The aim is to find, among 11 crystals of space group R3m, one with a volume per atom of 13.970 Å³ within 0.500 Å³. Candidates are calculated one by one using SCAN in VASP 6.6.1.

The mean atomic mass of each candidate is already known and is listed below.

\begin{tabular}{lr}
\hline
candidate & mean atomic mass (u) \\
\hline
Ti2AlC & 33.68 \\
Ca2TeSe & 71.68 \\
AlBAs2 & 46.91 \\
AlBP2 & 24.93 \\
ScAl2Ga2N5 & 30.84 \\
ZrAlAg2BO6 & 40.07 \\
AlBSb2 & 70.33 \\
KIO3 & 42.80 \\
AlBAsN & 31.68 \\
ScBN2 & 20.95 \\
TiMoC & 51.94 \\
\hline
\end{tabular}

The choice of candidate is guided by earlier results for crystals of space group R3m: in these, the mean atomic mass and volume per atom mostly rise together, so a higher mean atomic mass points to a larger volume per atom.

The first candidate is AlBAsN, with a calculated volume per atom of 12.323 Å³. Too low. The next choice is Ti2AlC, whose mean atomic mass of 33.68 u is higher, and it yields 13.834 Å³. This is the crystal the search was looking for, so it ends here.